To find which of 12 crystals of two elements reached a density of 4.938 g/cm³, within 0.400 g/cm³, candidates were calculated singly with PBEsol in GPAW 26.7.0. Each candidate's mean atomic mass was already available and is listed below.

```
candidate	structure	mean atomic mass (u)
ZrW2	cubic Laves	153.0
InSe	Pnma	96.9
BaIn	CsCl type	126.1
Co3Ru	P-6m2	69.5
HgCl2	Cmce	90.5
Mg3Sb2	P-3m1	63.3
TiP	WC type	39.4
NiCu7	C2/m	62.9
Al2Pd	antifluorite	53.5
RbNa	CsCl type	54.2
NbW3	Fm-3m	161.1
CsGa7	R-3m	77.6
```

Previous calculations on crystals of two elements had shown a tendency for the density to be higher when the mean atomic mass was higher. That tendency guided which candidate came next. The first candidate was RbNa, with a density of 1.538 g/cm³. Since the value was below the target, HgCl2 was tried next, with a higher mean atomic mass of 90.5 u. The result was 5.163 g/cm³. With that result, the search had found its crystal after two runs.